The share of Lu replaced by Al required for a prescribed lattice parameter a in LuYO3 (P3m1)

I ask at which share of Lu replaced by Al the lattice parameter a of LuYO3 (P3m1) reaches 3.33 Å, within 0.01 Å, and answer this with PBE calculations in GPAW 26.7.0. The settings available to me were 0, 33.3, 66.7 and 100 %, and I have no results in between.

My first run, at 66.7 %, gives 3.41 Å. Since the result is too high and one run does not indicate the direction, I add a run at 33.3 %, which gives 3.55 Å. Drawing a straight line through the two most recent results, I place the target at about 86 %. The calculation at 100 %, the closest setting available, yields 3.33 Å. This matches the target of 3.33 Å within the tolerance, so I stopped the search after three runs.